### Target formation energy within crystals of three elements

Goal: find which of 16 crystals of three elements has a formation energy of -1.94 eV/atom, within 0.20 eV/atom. We calculate the formation energy one candidate at a time with r2SCAN in the unnamed plane-wave code. Below is the mean nearest-neighbour distance per candidate, as found in earlier calculations.

| candidate | structure | mean nearest-neighbour distance (Å) |
|---|---|---|
| ZrHfO4 | P4/mmm | 2.19 |
| TaMoN | P3m1 | 2.14 |
| Sr2HgPt | R3m | 3.01 |
| Sc2AlSi2 | Immm | 2.58 |
| PdPtTe4 | P2_1/c | 2.73 |
| ZnSiBi2 | I-42d | 2.71 |
| IrWGe2 | Heusler | 2.67 |
| NbAgS3 | R-3 | 2.39 |
| Sc2AlN3 | C2/m | 2.12 |
| FeSbI | Pmn2_1 | 2.55 |
| CoNi3Cu4 | R3m | 2.47 |
| ZrTi2N3 | P-3m1 | 2.16 |
| Sr3SiO | Pnma | 2.68 |
| Al2PbO4 | Ama2 | 1.83 |
| Zr4AgAu | P4/mmm | 3.00 |
| ThCs2F6 | P-62m | 2.49 |

In earlier results for crystals of three elements, those with a larger mean nearest-neighbour distance mostly showed a higher formation energy. So we lean on the mean nearest-neighbour distance when choosing.

1. First candidate: FeSbI, with a formation energy of 0.17 eV/atom.
2. Too high, so we chose Sc2AlN3, with a smaller mean nearest-neighbour distance of 2.12 Å. It gives -1.81 eV/atom.

This one fits -1.94 eV/atom within the tolerance, so the search ends here after two runs.